## Searching crystals of four elements for a chosen band gap

This example searches 14 crystals of four elements for a band gap of 2.6 eV, within 0.1 eV. Using FLEUR with PW91, we calculate the candidates one by one. Before these calculations, the structures had been relaxed with another method, PBEsol.

The table below gives the known mean atomic mass of each candidate.

| candidate | structure | mean atomic mass (u) |
|---|---|---|
| Fe2Ni2PdPt3 | Pmmm | 115.09 |
| Ag4AuPdSn2 | Pm | 121.54 |
| BaHfAl2O6 | P4/mmm | 46.58 |
| Mg4ZnCdO6 | P-3m1 | 30.92 |
| Zr2HfTiSi8 | Amm2 | 52.79 |
| GaSbAsN | Pmm2 | 70.10 |
| Zn3Cd3Se5S | P3m1 | 80.02 |
| CuAgB2H8 | P3m1 | 16.76 |
| RbKSn2O3 | R-3m | 58.57 |
| Ca6P2TeC | P4/mmm | 44.20 |
| AlGa2InS6 | R3 | 47.36 |
| LaCrAsO | P4/nmm | 70.46 |
| TiSnPb2O6 | P4/mmm | 67.70 |
| Al4SbAs2P | Pmm2 | 51.31 |

For crystals of four elements, a higher mean atomic mass has mostly gone together with a smaller band gap in earlier results. We use this to decide which candidate to try. For the first candidate, Zn3Cd3Se5S, the band gap is 0.7 eV. As the value falls short of the target, a crystal with a lower mean atomic mass is chosen next. This is CuAgB2H8, at 16.76 u, and the result is 2.6 eV. With this result the search ends: this crystal is the one that was looked for.